### Screening of crystals that contain gold for a target density

It was to be determined which of 14 crystals that contain gold has a density of 17.180 g/cm³ within 0.300 g/cm³. Candidates were calculated one after the other using VASP at the r2SCAN level. Known values of the mean atomic mass for the candidates are listed as follows.

| candidate | structure | mean atomic mass (u) |
|---|---|---|
| AlAuTe2 | P-3m1 | 119.79 |
| Lu2Au2GeSn | P3m1 | 155.87 |
| LiAuCl2 | R-3m | 68.70 |
| CuAu3Sb4 | P2/m | 142.69 |
| Ba2CuAuAs2 | P-6m2 | 114.17 |
| AuHgH3 | cubic perovskite | 80.12 |
| CaAgAuSiS4 | C2 | 62.66 |
| Ag9AuBi2 | Cmmm | 132.15 |
| AuPd3 | I4/mmm | 129.06 |
| TlAuPd2 | Heusler | 153.55 |
| Ag3Au5Sn8 | C2/m | 141.13 |
| NiAu3 | Cu3Au type | 162.40 |
| K2Au3 | Immm | 133.82 |
| InAuPd2Sn | P3m1 | 128.67 |

Earlier results for crystals that contain gold show that those with a higher mean atomic mass mostly have a higher density. This is used to guide the choice of candidates.

1. For CaAgAuSiS4, calculated first, the result was 4.651 g/cm³.
2. Since the last result was too low, a candidate with a higher mean atomic mass was taken. For NiAu3 (162.40 u), 17.051 g/cm³ was obtained.

This crystal meets the tolerance and is recorded as the result of the search, which required two runs.